Using VASP with PBEsol, we calculate the Drude plasma energy of 13 crystals that contain aluminium one at a time until one comes within 0.20 eV of 5.45 eV. For reference, the following table lists the Fermi velocity of each candidate, taken from earlier calculations.

| candidate | structure | mean Fermi velocity (×10⁵ m/s) |
|---|---|---|
| AlCoNiPt | Pmmm | 2.382 |
| AlNiCu2 | F-43m | 8.169 |
| NbAl2Ir | P4/mmm | 4.763 |
| Al2Ir | P4/mmm | 8.452 |
| TiAl2Cu | R3m | 3.154 |
| AlCoNiRh | I-4m2 | 2.544 |
| Al3Ag | P-3m1 | 10.842 |
| MgAl | Fd-3m | 9.978 |
| AlNi | Cmcm | 6.167 |
| Al2Pt | CdI2 type | 7.094 |
| TiAlNiRh | P4mm | 3.005 |
| AlPt | R-3m | 9.828 |
| AlFeCo2 | Heusler | 5.939 |

Earlier work on crystals that contain aluminium suggests a helpful rule for them: where the Fermi velocity is higher, the Drude plasma energy is mostly higher as well. This guides the choice.

Our first calculation, for TiAlNiRh, yields 4.30 eV.

The last result is too low, which points to a crystal with a higher Fermi velocity. For NbAl2Ir, with 4.763 ×10⁵ m/s, we get 5.41 eV.

That makes it the crystal the search was after, and it ends after two runs.